Adjustment of the mean nearest-neighbour distance of Ta3NiSi4 (Pm) by variation of the biaxial strain in the (001) plane

It is to be determined at which biaxial strain in the (001) plane a mean nearest-neighbour distance of 2.363 Å ± 0.003 Å is obtained for Ta3NiSi4 (Pm). PBEsol calculations are run in VASP for this. Runs can be performed at the following settings only: -4.5, -3, -1.5 and 0 %.

The first run is made at 0 %, and 2.402 Å is obtained. It is known that stretching a crystal usually moves its atoms apart. With the current value too high, the search was therefore moved to -3 %, which gave 2.362 Å. The target of 2.363 Å is reached within the tolerance. No further settings were tried.